Finding the biaxial strain in the (001) plane at which LaP (rock salt) reaches a target strain normal to the plane

Here the biaxial strain in the (001) plane is varied until the strain normal to the plane of LaP (rock salt) comes to -0.90 %, allowing 0.09 % either way. Each run is a PBEsol calculation in VASP. Only the following settings can be run: -3, -1.5, +1.5 and +3 %.

I started at +1.5 %, which gives -0.44 %. Here it helps to recall that a crystal that is stretched in a plane usually gets thinner across it. The value is currently too high, so the next run uses +3 % and gives -0.87 %. That falls within the tolerance around the target, which ends the search.